This section follows a search through 15 crystals of four elements for a longitudinal speed of sound of 3.693 km/s, with a tolerance of 0.200 km/s, where each candidate was calculated in turn with PET-OMat-S in UPET.

For every candidate, the table below gives the mean atomic mass, which was known beforehand.

\begin{tabular}{lrr}
\hline
candidate & structure & mean atomic mass (u) \\
\hline
AlGa2In2As5 & Cm & 77 \\
MnCo2Ni4Pd & P-4m2 & 64 \\
Ca2NiMoO6 & Fm-3m & 33 \\
TaNbWC3 & Imm2 & 82 \\
CuAg3Pd2Sn2 & Amm2 & 105 \\
Sr3Ca5In2Bi2 & Fmm2 & 93 \\
AlGa2In3Te6 & Cm & 106 \\
Ti6CrAlC4 & P-6m2 & 35 \\
In2CuAgSe4 & Aem2 & 90 \\
Zn3GaNi3As & Amm2 & 65 \\
MnFe4Ni3Pd2 & P4mm & 67 \\
MgMnC2O6 & R-3 & 20 \\
Na4WMoO8 & F-43m & 36 \\
ZnBe3Se3S & R3m & 45 \\
Al4GaIn7N12 & P3m1 & 48 \\
\hline
\end{tabular}

Since earlier results for crystals of four elements mostly pair a higher mean atomic mass with a lower longitudinal speed of sound, candidates were chosen with this in mind.

Al4GaIn7N12 is taken first, and its longitudinal speed of sound comes to 6.370 km/s.

Since the result lies above the target, the next candidate has a higher mean atomic mass. It is Sr3Ca5In2Bi2, at 93 u, and it gives 3.158 km/s.

Since the result lies below the target, the next candidate has a lower mean atomic mass. It is TaNbWC3, at 82 u, and it gives 6.651 km/s.

A linear estimate from the two latest results places the target near a mean atomic mass of 91 u, so In2CuAgSe4, whose mean atomic mass of 90 u is the closest among those remaining, is next. It gives 3.531 km/s.

This is the crystal the search was looking for, so no further candidates were examined.